## Adjusting strain along [100] under uniaxial stress to reach a target uniaxial stress for Fe5Ni (Cmmm)

Calculations with PBEsol in the unnamed plane-wave code are used to find the strain along [100] under uniaxial stress that gives Fe5Ni (Cmmm) a uniaxial stress of 1.07 GPa, with a tolerance of 0.10 GPa. Runs are available at -1, -0.5, +0.5 and +1 % and at no intermediate or further settings.

Starting at -0.5 %, the calculated value is -0.64 GPa.

So far the result is too low. From physics, more stretching needs more tensile stress. Accordingly, +0.5 % was run next, and it gave 0.57 GPa.

Drawing a straight line through the last two points puts the target near +0.91 %. The run at +1 %, the nearest available setting, gives 1.07 GPa.

This is within the tolerance, so the search ends after three runs.